**Which share of In replaced by Al brings the film height of GaIn5Se6 (single layer) to a set value?**

The task is to find the share of In replaced by Al at which GaIn5Se6 (single layer) has a film height of 4.98 Å, within 0.02 Å. Calculations with MACE-MPA-0+D3(BJ) in MACE provide the answer. Only the settings 0, 20, 60, 80 and 100 % are available for runs.

The search begins at 20 %, which gives 5.18 Å. This lies too high. To learn which way the value moves, a second run at 0 % follows, giving 5.30 Å. A straight line through the two latest points meets the target at roughly 53 %. At 60 %, the nearest setting, the result is 4.99 Å. With this result the search is complete.